We searched 9 crystals that contain molybdenum for an elastic constant C33 of 162.38 GPa within 20.00 GPa, running SevenNet-l3i5 in SevenNet on one candidate at a time. Each candidate's volume per atom, taken from earlier calculations, is given in the table.

```
candidate          volume per atom (Å³)
MoGeSnC (P3m1)                   18.718
CrMoSiC (R3m)                    12.019
TiMoN2 (P6_3/mmc)                10.054
NiMo (P4/mmm)                    13.166
ZrMoCN (P3m1)                    11.861
MoO3 (P6/mmm)                    15.539
TiMo2SiC4 (P3m1)                 12.393
TiCoAuMo (P4mm)                  15.051
CrWMoN3 (R32)                     9.705
```

For crystals that contain molybdenum, a larger volume per atom had mostly come with a lower elastic constant C33 in earlier results, so the search followed that trend.

We started with TiMo2SiC4, which gave 270.06 GPa. Since the result was too high, we chose TiCoAuMo, with a larger volume per atom of 15.051 Å³. It gave 166.86 GPa. This was the crystal the search had been looking for, found after two runs.